Setting the minimum direct gap of AlAs (zinc blende) by varying the biaxial strain in the (001) plane

We look for the biaxial strain in the (001) plane that brings the minimum direct gap of AlAs (zinc blende) to 2.937 eV, allowing a tolerance of 0.009 eV. The calculations use GLLB-SC in GPAW 26.7.0. We take the structures as relaxed with PBE, a separate method from the one behind the tabulated values. Calculations are available only at -1, -0.5, 0, +0.5 and +1 %, so the answer has to be one of these settings.

At 0 %, the starting point, the result is 3.125 eV. The value is above the target. With only one point we cannot tell the direction, so we try +0.5 % as well, which gives 3.032 eV. Drawing a straight line through the last two results, we expect the target near +1.01 %. We therefore run at +1 %, the closest available setting, and obtain 2.940 eV. We have thus reached 2.937 eV within the tolerance, and the search finishes here.